MgZnO2 (Pmma): strain normal to the plane against biaxial strain in the (100) plane

The target is a strain normal to the plane of 0.99 % for MgZnO2 (Pmma), within 0.20 %. The setting to vary is the biaxial strain in the (100) plane. Each run uses PBE+D3(BJ) in GPAW. The available settings are -2, -1, +1 and +2 %, and no others.

At -2 %, the first run gives 1.91 %.
The result is too high. Recall that a crystal that is stretched in a plane usually gets thinner across it. We therefore try -1 % and get 0.93 %.
The result is close enough to 0.99 %. The search ends after two runs.
To hit 0.99 % exactly, interpolation suggests a setting of about -1.06 %.